# Setting the pressure to hit a target density for NiRuGe2 (P2_1)

I looked for the pressure at which NiRuGe2 (P2_1) has a density of 9.72 g/cm³, within 0.03 g/cm³. The runs used MACE-MPA-0 in MACE 0.3.16. Keep in mind that the settings are limited to 0, 4, 8 and 12 GPa.

I began with a run at 0 GPa. It came out at 9.26 g/cm³.

The value is too low. From physics, pressure raises the density. So the next run uses 8 GPa. The result is 9.70 g/cm³. This lies within the tolerance of the target. The search took two runs.